## Finding the pressure that gives TaSbO5 (I4mm) a wanted density

The task: find the pressure at which TaSbO5 (I4mm) has a density of 5.498 g/cm³, to within 0.050 g/cm³. Each run is a PBEsol calculation in CP2K 2026.2. Keep in mind that runs can be done at 0, 5, 10, 15 and 20 GPa and nowhere in between.

At 0 GPa, the first result is 4.804 g/cm³. The current value is too low. Since pressure raises the density, we choose 10 GPa, and the result is 5.240 g/cm³. A straight line through the last two runs reaches the target at about 15.9 GPa. The nearest available setting is 15 GPa, which gives 5.489 g/cm³. That is close enough to 5.498 g/cm³, so we stop.